**Finding the biaxial strain in the (001) plane that gives AlInO3 (Cm) a chosen band gap**

The question is which biaxial strain in the (001) plane brings the band gap of AlInO3 (Cm) to 1.850 eV, within 0.009 eV. Calculations with PBEsol in GPAW answer it. Runs are possible only at -3, -2, -1 and 0 %.

The first run, at 0 %, gives 2.032 eV.

The first setting lay at the edge of the range. The resulting value was too high. The search could only continue in one direction. It continued with -2 %. The value there is 1.940 eV.

The last step went the right way, but not far enough. The next run goes further, to -3 %. It gives 1.848 eV.

The result lies within the tolerance. No further runs are needed.

By interpolation, the setting for exactly 1.850 eV is about -2.98 %.